Locating a chosen band gap among crystals of space group Amm2 that contain oxygen

The goal is a crystal with a band gap of 2.616 eV, within 0.080 eV. The candidates are 10 crystals of space group Amm2 that contain oxygen. We compute them one after another with rev-vdW-DF2 in VASP.

Earlier calculations give the mean nearest-neighbour distance of each candidate, as listed below.

```
candidate,mean nearest-neighbour distance (Å)
MoSeO6,1.78
W3S4O5,1.98
PbTiO3,2.00
VSn2SbO6,1.97
Mo3Se4O5,2.01
NbSn2SbO6,2.04
CdNiO4,1.96
TaSn2SbO6,2.05
PbZrO3,2.11
MgGe3O4,1.99
```

Among crystals of space group Amm2 that contain oxygen, those with a larger mean nearest-neighbour distance mostly have a larger band gap, according to earlier results. The search uses this trend.

The first candidate is NbSn2SbO6. Its band gap comes out as 1.223 eV.

The result undershoots. A larger mean nearest-neighbour distance should help, so we take PbZrO3 (2.11 Å). It returns 2.640 eV.

The search is complete after two runs, as this crystal meets the target within the tolerance.